For Bi4Te4SeS (C2/m), the pressure giving a density of 8.85 g/cm³ within 0.05 g/cm³ is located by calculations with LDA in SIESTA 5.4.2. Calculations are available only at the following settings: 0, 2, 4, 6 and 8 GPa.

Run 1 is made at 2 GPa and gives 8.14 g/cm³. It is known that pressure raises the density. As the value was too low, the search moved to 6 GPa, and the result was 8.64 g/cm³. Linear estimation from the last two runs places the target near 7.7 GPa. The closest available setting, 8 GPa, gives 8.84 g/cm³. This lies within the tolerance of the target value, and the search ends here.